### Search over strain along [1-100] under uniaxial stress for a given density of states near the Fermi level of Ti3Co3Si2Ge (P-6)

The aim is to find the strain along [1-100] under uniaxial stress at which the density of states near the Fermi level of Ti3Co3Si2Ge (P-6) reaches 0.70 states/eV per atom, within 0.01 states/eV per atom. This is determined from LDA calculations in Quantum ESPRESSO. Results can be obtained for -2.4, -1.2, 0, +1.2 and +2.4 %, and for no setting in between or beyond.

A first run at 0 % yields 0.77 states/eV per atom. This is above the target, and one run does not show which direction lowers it, so a second run is made at +2.4 %. It gives 0.86 states/eV per atom. A straight line through the last two runs reaches the target at about -1.9 %. The nearest available setting is -2.4 %, which gives 0.70 states/eV per atom. The result lies close enough to the target of 0.70 states/eV per atom, so no further run is needed.